### Which of the crystals of space group C2/m that contain oxygen reaches the wanted formation energy

The goal is to find, among 11 crystals of space group C2/m that contain oxygen, one with a formation energy of -1.14 eV/atom ± 0.08 eV/atom. Each candidate is calculated with LDA in CP2K. Known values of the mean atomic mass for the candidates:

```
candidate,mean atomic mass (u)
CaZnO2,34.36
Bi4SbIO4,114.86
CdSn3O4,66.57
ZrGe3O8,36.43
Zn2Sn3O8,47.30
CaMg2Hg3O6,65.54
ScInO3,41.55
GaInCu2O4,46.95
ScAlCu2O4,32.88
Bi4AsIO4,110.17
Sc2O3,27.58
```

The choice of candidate follows a trend seen in earlier results for crystals of space group C2/m that contain oxygen: a higher mean atomic mass mostly comes with a higher formation energy. The search begins with Zn2Sn3O8, whose formation energy is -1.70 eV/atom. Below the target, so the search turns to a higher mean atomic mass. CdSn3O4, at 66.57 u, yields -1.18 eV/atom. This crystal matches the target of -1.14 eV/atom, and the search ends after two runs.